### Setting strain along [110] under uniaxial stress so that SiGe2Pb (P-4m2) has the wanted volume per atom

Which strain along [110] under uniaxial stress gives SiGe2Pb (P-4m2) a volume per atom of 25.90 Å³, within 0.01 Å³? Each run is a PBEsol calculation in the unnamed code. Runs are limited to -0.5, 0, +0.5 and +1 %.

Run 1 at 0 % yields 25.86 Å³. The value so far is too low. Since stretching a crystal usually gives it more volume, the next setting is +1 %, which gives 25.95 Å³.

On a straight line through the last two runs, the target falls at about +0.44 %. The run at +0.5 %, closest to that, gives 25.90 Å³. That lies close enough to the target of 25.90 Å³, and the search stops here after three runs.